Among crystals of space group R3m: a crystal with a target elastic constant C13

An elastic constant C13 of 37.77 GPa is wanted, within 3.00 GPa. The candidates are 12 crystals of space group R3m. Each is calculated in turn, with MACE-MPA-0 in MACE.

Values of mean nearest-neighbour distance from earlier calculations are available for all candidates. They are shown here.

| candidate | mean nearest-neighbour distance (Å) |
|---|---|
| MgAlGa3CdS8 | 2.4548 |
| Si4Ge5Pb | 2.4511 |
| ZrGeC2 | 2.0467 |
| Ga8As4P3N | 2.2938 |
| In2Cd3O6 | 2.1948 |
| NbSi4Ge4C | 2.2583 |
| Al4Sb2AsN | 2.3224 |
| Al3Ga2As3P2 | 2.4257 |
| Sc2Hf3C4N | 2.2905 |
| TlAuP2 | 2.4754 |
| TiTaVC | 2.3124 |
| TiVSiC | 2.1995 |

Earlier results for crystals of space group R3m show that those with a larger mean nearest-neighbour distance mostly have a lower elastic constant C13. This is used to guide the choice.

The search begins with Si4Ge5Pb. It gives 42.85 GPa. The result is too high. A larger mean nearest-neighbour distance is therefore sought. TlAuP2 is chosen (2.4754 Å), and it gives 39.30 GPa. This is the crystal that was looked for, and the search ends.